Using PBE in GPAW 26.7.0, I searched for the biaxial strain in the (001) plane at which the calculated effective electron mass of SiO2 (Ima2) equals 1.31 mₑ to within 0.01 mₑ. The structures used here had been relaxed with PBEsol in advance. Calculations can be carried out only at the following settings: -1.6, -0.8, 0, +0.8 and +1.6 %.

I started the search at -0.8 %, which gave 1.29 mₑ. The result is too low, but one point cannot show the direction of change, so I added a run at +0.8 %. This gave 1.14 mₑ. The last step moved the wrong way, so I next tried -1.6 %, on the other side, which gave 1.31 mₑ. With this value inside the tolerance, I stopped the search after three runs in total.

All runs described above are collected below in the order in which they were made.

```
strain (%)  electron mass (mₑ)
-0.8                      1.29
0.8                       1.14
-1.6                      1.31
```